## Crystals of four elements screened for a target effective hole mass

Calculations with SCAN (VASP) were run on one candidate after the other to find which of 13 crystals of four elements has an effective hole mass of 0.28 mₑ, with a tolerance of 0.06 mₑ.

Each candidate's band gap has been obtained in earlier calculations. The values are summarised in the following table.

| candidate | structure | band gap (eV) |
|---|---|---|
| Al4SbAs2P | Pm | 0.867 |
| BaNbAsO6 | P312 | 2.464 |
| Sc2AlInO6 | P-6m2 | 2.975 |
| KLaZr2O6 | Amm2 | 3.757 |
| Mg4HfSiO8 | F-43m | 5.183 |
| HfTiPb2O6 | Fm-3m | 2.806 |
| Ca2Mg4Se3S3 | P2/c | 2.916 |
| Al2GaInO6 | P-3m1 | 3.378 |
| LaYMgO4 | I4mm | 3.233 |
| K2IBrO6 | R3m | 3.285 |
| YScAl2N4 | P4/mmm | 0.840 |
| LuScAl2Se6 | P2_1/c | 0.808 |
| La2HS2F | P-6m2 | 2.429 |

Earlier results for crystals of four elements show that those with a larger band gap mostly have a larger effective hole mass. This trend guided the choice of candidates.

1. First in line is KLaZr2O6, yielding 1.42 mₑ.
2. As the value is above the target, La2HS2F is chosen next for its smaller band gap of 2.429 eV, and it gives 1.04 mₑ.
3. The value lies above the target. The search therefore moves to Al4SbAs2P, whose band gap of 0.867 eV is smaller, and obtains 0.26 mₑ.

Because this result lies within the tolerance, this crystal is the one sought, identified after three runs.